Screening crystals that contain tungsten for a given formation energy

Target: a formation energy of −1.02 eV/atom, within 0.03 eV/atom. Candidates: 11 crystals that contain tungsten. Method: PBE+D3(BJ) in VASP, one candidate per run. Each candidate has a mean nearest-neighbour distance from earlier calculations. These are listed below.

| candidate | structure | mean nearest-neighbour distance (Å) |
|---|---|---|
| WMoS4 | P-6m2 | 2.403 |
| WSnTeS3 | P3m1 | 2.563 |
| ReW2MoS8 | Pmm2 | 2.396 |
| WMo3TeS7 | P3m1 | 2.431 |
| W3MoTe7Se | Pm | 2.716 |
| WMo3Te7Se | Pm | 2.708 |
| ReW3Se2S6 | P3m1 | 2.426 |
| HfWSe2S2 | P-6m2 | 2.541 |
| TaVW2S8 | Pmm2 | 2.395 |
| ZrPdWS6 | Cm | 2.400 |
| ZrTaW2SeS7 | Pm | 2.445 |

For crystals that contain tungsten, earlier results link a larger mean nearest-neighbour distance to a higher formation energy in most cases. Candidates are chosen with this in mind.

1. The search starts with ZrPdWS6, which gives −0.87 eV/atom.
2. Above target, so the next candidate is TaVW2S8, with a smaller mean nearest-neighbour distance of 2.395 Å. It gives −1.00 eV/atom.

This matches −1.02 eV/atom within the tolerance. The search ends here.